I have 12 crystals of space group R3m to choose from, and I want one with a maximum zone-centre phonon frequency without LO shift of 262.35 cm⁻¹ within 20.00 cm⁻¹. I compute the maximum zone-centre phonon frequency without LO shift for one candidate at a time, with MACE-MPA-0+D3(BJ) in MACE. The candidates are listed below with their known values of mean atomic mass.

| candidate | mean atomic mass (u) |
|---|---|
| Sb4Te3S3 | 97 |
| In2SeS | 85 |
| MnCdSe2 | 81 |
| MgScGaO4 | 29 |
| InS | 73 |
| MgCdSeS | 62 |
| Ga2SeS | 63 |
| In5Sb2AsP2 | 95 |
| AgAuBr2O8 | 49 |
| Al3In2As3P2 | 60 |
| Al2SeS | 41 |
| Zn3Cd2Se2S3 | 68 |

Earlier results for crystals of space group R3m show that those with a higher mean atomic mass mostly have a lower maximum zone-centre phonon frequency without LO shift, and I used this to guide my choice. First I calculated AgAuBr2O8, and the maximum zone-centre phonon frequency without LO shift is 789.54 cm⁻¹. The value is above the target. I therefore chose Sb4Te3S3, with its higher mean atomic mass of 97 u, and got 255.71 cm⁻¹. This crystal is the one that matches the target of 262.35 cm⁻¹, so the search is complete.